This section looks for a band gap of 2.06 eV, within 0.10 eV, among 11 crystals of space group Pmc2_1 that contain oxygen. We compute the band gap of each candidate separately, with PBEsol in Quantum ESPRESSO.

Earlier calculations give the volume per atom of each candidate. The table lists these values.

\begin{tabular}{lr}
\hline
candidate & volume per atom (Å³) \\
\hline
CsRbAs2O4 & 21.00 \\
ZrHfO4 & 20.79 \\
ZnGeO2 & 14.97 \\
TiSiO4 & 18.66 \\
HfTiO4 & 18.36 \\
InCuSnO4 & 11.83 \\
ZnCdO2 & 13.83 \\
InHgSnO4 & 13.64 \\
ZrTiO4 & 18.42 \\
TaNbO5 & 17.19 \\
MgZnO2 & 11.82 \\
\hline
\end{tabular}

Earlier work on crystals of space group Pmc2_1 that contain oxygen shows a trend. A larger volume per atom mostly comes with a larger band gap. The next candidate is chosen with this in mind.

HfTiO4 is calculated first. It gives 2.77 eV.

This lies above the target. We therefore try TaNbO5, whose volume per atom is smaller, at 17.19 Å³. Its result is 2.71 eV.

This is too high. So a crystal with a smaller volume per atom is next: ZnGeO2, with a volume per atom of 14.97 Å³. It gives 2.06 eV.

This meets the target of 2.06 eV, so the search ends here.